Target: density of Si3GeSn (R3m) equal to 3.832 g/cm³ (tolerance 0.009 g/cm³). Varied: biaxial strain in the (0001) plane. Method: PBEsol, VASP. Runs exist for -1, 0, +1 and +2 % only. Other settings are not covered.

A first calculation at 0 % gives 3.949 g/cm³. Value so far: too high. Physically, stretching a crystal usually lowers its density. The search therefore moves to +2 %, with the result 3.828 g/cm³. This is within the tolerance, and the search ends.